# Target volume per atom for MnCoNi3Pd3 (P-4m2): search over biaxial strain in the (100) plane

The aim is to find the biaxial strain in the (100) plane at which the volume per atom of MnCoNi3Pd3 (P-4m2) reaches 12.44 Å³, within 0.02 Å³. This is determined by calculations with PBEsol in VASP. Runs can be performed at -1.5, 0, +1.5 and +3 %, and at no other setting.

Starting at 0 %, the calculation returns 12.40 Å³. It is known that stretching a crystal usually gives it more volume. As the value was too low, the search moved to +3 %, and the result was 12.62 Å³.

The target lies between the results at 0 % and +3 %, so the next run is at +1.5 %, between the two. It gives 12.52 Å³. The target of 12.44 Å³ falls between the results for 0 % and +1.5 %, which are neighbouring settings. Both results miss it by more than the tolerance. The nearest is 0 %, which gives 12.40 Å³. On a straight line between the two, the target corresponds to roughly +0.5 %.